Searching among crystals of space group C2/m that contain sulfur for a chosen density of states near the Fermi level

The aim is to find which of 13 crystals of space group C2/m that contain sulfur has a density of states near the Fermi level of 0.58 states/eV per atom, within 0.02 states/eV per atom. The density of states near the Fermi level is calculated with PBEsol in VASP 6.6.1, one candidate at a time.

For each candidate, the mean nearest-neighbour distance has been computed before. The following table lists these values.

| candidate | mean nearest-neighbour distance (Å) |
|---|---|
| Fe3S4 | 2.19 |
| Co2NiSn2S2 | 2.29 |
| Ti2FeS4 | 2.29 |
| ZnCuS2 | 2.31 |
| VMo2S4 | 2.37 |
| BiSbS3 | 2.51 |
| Ni3S4 | 2.25 |
| Sb2S5 | 2.43 |
| Cd5Se3S2 | 2.72 |
| Cr2CuS4 | 2.29 |
| Na4AuBiS4 | 2.67 |
| Zn4SnSe4S | 2.58 |
| Li2VFeS4 | 2.35 |

Among crystals of space group C2/m that contain sulfur, a larger mean nearest-neighbour distance has mostly gone together with a lower density of states near the Fermi level in earlier results, and the search uses this as a guide.

1. Starting with Fe3S4, we obtain 0.72 states/eV per atom.
2. To bring the value down toward the target, we move to a larger mean nearest-neighbour distance with Ti2FeS4, whose mean nearest-neighbour distance is 2.29 Å. Its result is 0.55 states/eV per atom.
3. The result lies below the target, so the next choice is Ni3S4, with a smaller mean nearest-neighbour distance of 2.25 Å. This gives 0.57 states/eV per atom.

Its result matches the target of 0.58 states/eV per atom within the tolerance, so the search stops after three runs with this crystal.